## Finding the strain along [100] under uniaxial stress at which MgZn7O8 (Cm) reaches a target volume per atom

Using UPET with PET-OMat-S+D3(BJ), runs at several settings were made to find the strain along [100] under uniaxial stress at which the volume per atom of MgZn7O8 (Cm) is 12.15 Å³, within 0.01 Å³. Only the settings 0, +1, +2 and +3 % were available for the runs.

Starting at 0 %, the calculation returns 12.10 Å³.

Physics gives a clear hint here: stretching a crystal usually gives it more volume. With the value too low, the next setting to try was +1 %, and it produced 12.15 Å³.

This is close enough to the target of 12.15 Å³, so the search ended after two runs.